I want the pressure that brings the mean nearest-neighbour distance of MgCd2SnO4 (P4mm) to 2.0973 Å, within 0.0010 Å, and I find it through PET-MAD-S 1.6 calculations in UPET. Calculations can be run at 0, 2.5, 5, 7.5 and 10 GPa, but not at values in between or beyond these.

At 0 GPa, the first calculation yields 2.1196 Å. The value so far is too high. Since pressure usually brings the atoms closer together, I moved to 2.5 GPa, which gave 2.1105 Å. Drawing a straight line through the last two points, I expect the target at about 6.1 GPa. The run at 5 GPa, the nearest setting, gives 2.1029 Å. A straight line through the last two runs reaches the target at about 6.8 GPa. The nearest available setting is 7.5 GPa, which gives 2.0975 Å. The search is complete after four runs, as the result falls within the tolerance.

The table below lists every run described above, in the order I made them.

```
pressure (GPa)  mean nearest-neighbour distance (Å)
0                                            2.1196
2.5                                          2.1105
5                                            2.1029
7.5                                          2.0975
```